The task is to find the biaxial strain in the (11-20) plane at which the Fermi velocity of PtRu (WC type) reaches 3.73 ×10⁵ m/s, within 0.02 ×10⁵ m/s. WC calculations in FLEUR provide the answer. Before these runs, r2SCAN relaxes each crystal structure. We can run calculations only at -3, -1.5, 0, +1.5 and +3 %.

We start at 0 % and obtain 3.58 ×10⁵ m/s. With the value too low and only one run done, we test -3 % to find the direction. It returns 3.74 ×10⁵ m/s. The result lies within the tolerance, which ends the search after two runs.